The transverse speed of sound of crystals that contain bismuth and the choice of a candidate

The search is for a crystal among 11 crystals that contain bismuth whose transverse speed of sound is 3.076 km/s, within 0.050 km/s. Candidates are calculated one at a time with MACE-MPA-0 in MACE 0.3.16. The following table gives the known mean atomic mass of every candidate.

```
candidate      structure  mean atomic mass (u)
Zr2AlBiTe2         P-4m2                112.27
NaBiO3               R3c                 55.99
Ba2SrBiP          P4/mmm                120.45
ScIn2BiO6          P-3m1                 57.96
Li4TaNb2BiO12         R3                 39.77
Li2BiSbO6           P4/m                 44.06
NiSiBi2O6             R3                 60.07
AlFe2BiO6             R3                 44.36
GaNi3Bi            P-6m2                 90.96
KHf2BiO6          P4/mmm                 70.11
AlCoBi2O6         P4/mmm                 59.99
```

Earlier results for crystals that contain bismuth show that those with a higher mean atomic mass mostly have a lower transverse speed of sound. This relation guides the choice among the candidates.

The search starts with Zr2AlBiTe2, which gives 2.533 km/s. The result is too low. The next candidate therefore has a lower mean atomic mass: GaNi3Bi, at 90.96 u, which gives 1.800 km/s. The result for GaNi3Bi moved away from the target, against the rule of thumb, so the mean atomic mass is not all that counts. The search goes on. To raise the value, a crystal with a lower mean atomic mass is needed. Li4TaNb2BiO12, with 39.77 u, gives 3.295 km/s. A straight line through the last two results puts the target at a mean atomic mass of about 47.27 u. Among the crystals left, AlFe2BiO6 comes nearest, with 44.36 u, and it gives 3.072 km/s. The result agrees with 3.076 km/s within the tolerance, which identifies this crystal as the one sought.